We search for the biaxial strain in the (11-20) plane that brings the band gap of B2SbAs (R3m) to 0.45 eV, within 0.02 eV, using PBE calculations in Quantum ESPRESSO 7.5. The crystal structures were relaxed beforehand with PBEsol. Calculations are available only at 0, +1.5, +3 and +4.5 %.

The run at +4.5 % comes first and gives 0.35 eV. With the value of the first run too low at the extreme setting, the search can proceed in one direction only. It continues with +1.5 %, giving 0.56 eV. By linear estimate from the last two runs, the target lies at about +3.1 %. The run at +3 %, the nearest setting available, gives 0.45 eV. The result is within tolerance, which ends the search after three runs.